The target is a density of 6.441 g/cm³ for CaSn3 (Cu3Au type), with a tolerance of 0.008 g/cm³. The setting varied is strain along [111] under uniaxial stress. Each run is a PBEsol calculation in GPAW 26.7.0. No setting other than -2.4, -1.2, 0, +1.2 and +2.4 % is open for a run.

First run: 6.394 g/cm³ at 0 %.

The value so far is too low. It is known that stretching a crystal usually lowers its density. The next setting is therefore -1.2 %. It gives 6.436 g/cm³. The result meets the target within the tolerance. No further runs are needed.